# Band gap across crystals that contain oxygen: search for a target value

The task was to identify, among 9 crystals that contain oxygen, a crystal with a band gap of 3.798 eV ± 0.200 eV. I calculated candidates one by one using DD-r2SCANH in the unnamed plane-wave code. Before these calculations, I relaxed all structures with r2SCAN. The table below lists the mean atomic mass of each candidate, which was already known.

```
candidate         mean atomic mass (u)
K2TaNbO6 (Cm)                       45
Si2SnO6 (C2)                        30
CaCdC2O6 (R-3)                      27
K2TaNbO6 (Fm-3m)                    45
SnO2 (P3_221)                       50
SiO2 (P3_221)                       20
CaMgC2O6 (R-3)                      18
BaTiO3 (P4mm)                       47
CaZnC2O6 (R-3)                      23
```

Among crystals that contain oxygen, earlier results indicate that a higher mean atomic mass usually comes with a smaller band gap. This tells me which candidate to try. My first calculation was for CaMgC2O6. It gave 9.766 eV. Since the value exceeds the target, I took BaTiO3, whose mean atomic mass is higher at 47 u. The result was 3.770 eV. That matches the target of 3.798 eV within the tolerance, so this is the crystal I was after.